### Finding the strain along [1-100] under uniaxial stress at which BN (P6_3/mmc) reaches a chosen band gap

We want to find the strain along [1-100] under uniaxial stress at which BN (P6_3/mmc) has a band gap of 3.287 eV, within 0.009 eV. The runs are done with GFN1-xTB, using tblite 0.8.0. We should keep in mind that runs can only be made at the following settings: 0, +1.2, +2.4 and +3.6 %.

Starting at +2.4 %, we find 3.271 eV. The result lies below the target, and one run alone does not tell us the direction. At +1.2 % we get 3.314 eV. So the search stops short. The results for +1.2 % and +2.4 %, which are adjacent settings, bracket the target of 3.287 eV, but neither is close enough. Of the two, +2.4 % comes nearer, at 3.271 eV. Drawing a straight line between them, the target would be reached at about +2.0 %.